We want to find, among 11 crystals that contain boron, a crystal with a density of 4.09 g/cm³, allowing 0.20 g/cm³ either way. The density is calculated for one candidate after another with SevenNet-l3i5 in SevenNet. Each candidate's mean atomic mass is known in advance and appears in the table.

```
candidate  structure  mean atomic mass (u)
Mg3BN3        P4/mmm                  18.0
MgFeB4        P6/mmm                  20.6
TiFeB2        Pmn2_1                  31.3
InBSeF4        F-43m                  40.1
LaAl2BO6         R32                  30.0
YCo2Ni2B        C222                  55.8
NiPdB         Pmn2_1                  58.6
Cr4FeCoB4       P4/m                  36.6
BSbO4       I4_1/amd                  32.8
Al3BN4         P-43m                  18.5
Zr2Hf3B4N        R3m                  77.5
```

A useful pattern from earlier results: among crystals that contain boron, a higher mean atomic mass mostly comes with a higher density. We will use this as a guide. To begin, we take YCo2Ni2B, which gives 7.49 g/cm³. Too high. The next candidate should have a lower mean atomic mass, so we take MgFeB4, at 20.6 u, and get 4.20 g/cm³. This lies within the tolerance, so the search ends with this crystal.